The aim was to identify, among 12 sheets that contain sulfur, a crystal whose energy above the bulk equals 0.25 J/m² to within 0.01 J/m². Calculations at the r2SCAN+D3(BJ) level were run with GPAW 26.7.0 for one candidate at a time.

Values of layer spacing from earlier calculations are collected below for all candidates.

```
candidate      form  layer spacing (Å)
SnTeS      3 layers               6.30
Sn2TeSe2S  2 layers               6.39
ZrPtSe2S2  2 layers               5.97
HfSnS4     2 layers               5.95
ReWMoS6    2 layers               6.13
Ga2SeS     4 layers               7.89
Hf2Se3S    2 layers               6.17
Mo2SeS3    2 layers               6.21
Ga4Se3S    4 layers               7.99
MoTeS      2 layers               6.66
Ga4SeS3    2 layers               7.86
PtSnSe2S2  2 layers               5.78
```

The selection is guided by earlier results for sheets that contain sulfur, in which a larger layer spacing mostly went with a lower energy above the bulk.

The calculations began with SnTeS, whose energy above the bulk came out as 0.32 J/m². Since the last result was too high, a candidate with a larger layer spacing was taken. For MoTeS (6.66 Å), 0.64 J/m² was obtained. Contrary to the rule of thumb, the result for MoTeS departed from the target. The layer spacing alone is thus insufficient as a guide, and the search was continued. Since the last result was too high, a candidate with a larger layer spacing was taken. For Ga4Se3S (7.99 Å), 0.25 J/m² was obtained. The target of 0.25 J/m² is thus met within the tolerance, and the search is concluded after three runs.